This entry follows a search among 10 crystals of three elements for a mean nearest-neighbour distance of 2.0426 Å, to within 0.0200 Å. Each candidate was calculated in turn with PBE in VASP.

The mean atomic mass of every candidate is already known and is listed below.

```
candidate,structure,mean atomic mass (u)
GaPb6Bi,R-3m,190.2
MgNb2O6,P4_2/mnm,34.0
ScInN2,C2,46.9
Hf2CN,C2,95.7
Si3Ge4C,Pm,48.3
Sc3GaO6,R32,30.1
Fe5CuRh4,P4/m,75.4
NbVN2,P4/mmm,43.0
CaZnO2,P-6m2,34.4
CeRh2As2,P4/nmm,99.2
```

Among crystals of three elements, a higher mean atomic mass has mostly gone with a larger mean nearest-neighbour distance in earlier results, and the search uses this.

A first calculation for CeRh2As2 yields a mean nearest-neighbour distance of 2.6131 Å. The result lies above the target. We therefore moved to a lower mean atomic mass and tried Sc3GaO6 (30.1 u), which gives 2.0436 Å. So this is the crystal we were after, and no further candidates need checking.